### Finding the pressure that sets the mean nearest-neighbour distance of HfWTeS3 (P3m1)

The mean nearest-neighbour distance of HfWTeS3 (P3m1) should come to 2.5217 Å, give or take 0.0005 Å. We vary the pressure and compute the mean nearest-neighbour distance with PBE+D3(BJ) in GPAW. Calculations exist for 0, 0.5, 1, 1.5 and 2 GPa and for no other settings.

At 0 GPa, the first run gives 2.5307 Å. Because pressure usually brings the atoms closer together, a result that is too high calls for a move toward 0.5 GPa. That run gives 2.5282 Å. A linear estimate from the last two runs points to about 1.80 GPa. We run the nearest setting, 2 GPa, and get 2.5215 Å. That matches 2.5217 Å within the tolerance, and the search is done.